For SiGeSnAs4 (P2), the mean nearest-neighbour distance should come to 2.474 Å, within 0.001 Å. Calculations with PBE in the unnamed code determine the biaxial strain in the (001) plane needed. Calculations are available only at the following settings: -1.5, -1, -0.5 and 0 %.

We start at -1 % and obtain 2.471 Å.

So far the result is too low. It is known that stretching a crystal usually moves its atoms apart. The search therefore continues with -0.5 % and obtains 2.475 Å.

The result is close enough to the target of 2.474 Å, and the search stops here.

Exactly 2.474 Å would follow at about -0.625 %, interpolated between the runs.